Finding the biaxial strain in the (0001) plane that gives GaN (wurtzite) a chosen effective hole mass

Our task is to find the biaxial strain in the (0001) plane at which GaN (wurtzite) has an effective hole mass of 0.349 mₑ, within 0.004 mₑ. Calculations with WC, run in PySCF 2.15.1, will answer it. We did not relax the structures with the same method: that step had already been done with PBEsol. We can carry out runs at 0, +0.8, +1.6 and +2.4 % and at no other settings.

The search opens with a run at 0 %, which gives 0.423 mₑ.

Starting at an end of the range gave a value that was too high. That leaves a single direction to search in, and the next choice is +0.8 %. It yields 0.379 mₑ.

Drawing a straight line through the last two results, we expect the target at roughly +1.35 %. We run at +1.6 %, the closest available setting, and obtain 0.351 mₑ.

This result lies within the tolerance, which completes the search.

Here are all the runs from this section, arranged in the order in which they were performed.

```
strain (%)  hole mass (mₑ)
0                    0.423
0.8                  0.379
1.6                  0.351
```